The aim is to find the pressure at which the lattice parameter c of BaSrO2 (P4/mmm) reaches 5.243 Å, within 0.010 Å. This is determined by a series of PBE calculations in CP2K. Within this study, a crystal can be evaluated at 0, 3, 6 and 12 GPa only.

Starting at 3 GPa, one obtains 5.387 Å.

So far the value is too high. It is known that pressure usually shortens the lattice parameters. The search therefore moves to 12 GPa, and the result is 5.237 Å.

This is within the tolerance around the target, and no further runs are needed. The search required two runs in total.